# Searching crystals of space group P-42_1c for a given band gap

There are 8 crystals of space group P-42_1c to choose from, and the goal is a band gap of 3.277 eV within 0.060 eV. Candidates are calculated in turn with HSE06@PBE in GPAW 26.7.0. Before these calculations, the structures had been relaxed with PBEsol. Here is the mean atomic mass for all candidates, which was known beforehand.

```
candidate  mean atomic mass (u)
Na3AsS4                    34.0
Na3AsSe4                   57.5
Na4SnS4                    37.7
Bi2O3                      93.2
Sb2O3                      58.3
Y2O3                       45.2
Na3PSe4                    52.0
Na3PS4                     28.5
```

For crystals of space group P-42_1c, earlier results link a higher mean atomic mass to a smaller band gap in most cases. This is used to pick the next candidate. First up is Na4SnS4. Its band gap comes out at 3.148 eV. The last result lies below the target. Going to a lower mean atomic mass, the choice is Na3AsS4 with 34.0 u, giving 2.513 eV. The result for Na3AsS4 moved away from the target, against the rule of thumb, so the mean atomic mass is not all that matters here. The search goes on. To bring the value up, the next candidate has a lower mean atomic mass: Na3PS4 (28.5 u). The result is 3.294 eV. That result is within the tolerance of the target, so this is the crystal the search was after.